Using r2SCAN+rVV10 in VASP, we compute the band gap of 11 crystals of four elements one by one until a candidate reaches 1.01 eV within 0.20 eV. The geometries stem from an earlier relaxation at the PBEsol level. The table below lists the mean atomic mass, which we know in advance for all candidates.

| candidate | structure | mean atomic mass (u) |
|---|---|---|
| FeCoNiPd | Pmmm | 69.97 |
| ZnGa2GeO6 | I4/m | 37.34 |
| CoPtRhRu | P4mm | 114.50 |
| Zn3HgPbS5 | R3m | 76.42 |
| Ba2NbAsO6 | P4/mmm | 53.85 |
| MgAl4CdO8 | F-43m | 26.62 |
| Y2AsPO8 | I-42d | 34.31 |
| Zr2HfTiO8 | Pmm2 | 44.73 |
| YSc2GaN4 | I4/mmm | 38.07 |
| AlInSbP | R3m | 73.63 |
| Ca3BiPO8 | R3m | 37.55 |

The choice of candidates follows a trend seen in earlier results for crystals of four elements. In these, a higher mean atomic mass usually comes with a smaller band gap. The first candidate is Y2AsPO8, whose band gap comes out at 4.87 eV. A higher mean atomic mass should lower the result, so we calculate Zn3HgPbS5, with 76.42 u, and find 0.80 eV. A linear estimate from the last two results places the target near a mean atomic mass of 74.25 u. The nearest remaining candidate, AlInSbP with 73.63 u, yields 0.00 eV. Contrary to the rule of thumb, AlInSbP takes the value further from the target. The mean atomic mass evidently does not decide the outcome alone, and the search goes on. To bring the value up, we move to Ba2NbAsO6, which has a lower mean atomic mass (53.85 u). Its result is 0.00 eV. The value falls short of the target. We therefore choose YSc2GaN4, whose mean atomic mass is lower at 38.07 u, and obtain 0.88 eV. The crystal thus meets the target of 1.01 eV, and no further candidate is needed.